The search covers 9 crystals with the half-Heusler structure and stops at one whose lattice parameter a is 6.33 Å, within 0.04 Å. Calculations use MS2 in VASP, one candidate per run.

For all candidates, the mean atomic mass is known beforehand:

```
candidate  mean atomic mass (u)
AlCoCu                       50
HfCoSi                       89
CoNiSi                       49
ZrPdSn                      105
AlCuRu                       64
AlCuIr                       94
ZrPtSn                      135
CoSiGe                       53
CoMoSi                       61
```

In crystals with the half-Heusler structure, the lattice parameter a is mostly larger when the mean atomic mass is higher, as earlier results show. The search uses this trend to pick candidates.

The search starts with AlCuRu, which gives 5.60 Å. The result is too low, so the next candidate has a higher mean atomic mass: ZrPtSn, with 135 u. It gives 6.34 Å. With this value inside the tolerance, the crystal is the one sought, and the workflow finishes after two runs.